Among 11 crystals that contain palladium, we looked for an effective hole mass of 1.8 mₑ, within 0.1 mₑ. The effective hole mass was computed with PBE in CP2K for one candidate at a time.

Earlier calculations provide the band gap for all candidates. The table lists them.

| candidate | structure | band gap (eV) |
|---|---|---|
| Rb2Pd3S4 | Fddd | 1.20 |
| Rb2Pd3Se4 | Fddd | 0.88 |
| Zr4NiPd3Sn4 | P-43m | 0.35 |
| Li2Pd4BiAsO8 | P4mm | 0.46 |
| Zr4Ni3PdSn4 | P-43m | 0.30 |
| ZrTiPd2Sn2 | P-4m2 | 0.50 |
| Cs2Pd2PtS4 | Fmmm | 1.22 |
| Li2PdH4 | I4/mmm | 1.28 |
| Sr2PdTeO6 | I4/m | 0.69 |
| LiPd2AsO4 | P4/nmm | 0.59 |
| Rb2Pd3Te4 | Fddd | 0.48 |

We guided the choice by a trend seen in earlier results for crystals that contain palladium. Those with a larger band gap mostly show a larger effective hole mass.

We began with Rb2Pd3Te4, which gives 0.8 mₑ. The value is too low. The next candidate, Sr2PdTeO6, has a larger band gap of 0.69 eV and gives 1.4 mₑ. The linear estimate for the band gap is 0.83 eV. Among those left, Rb2Pd3Se4 is closest, at 0.88 eV. Its value is 1.8 mₑ. This is the crystal that was sought.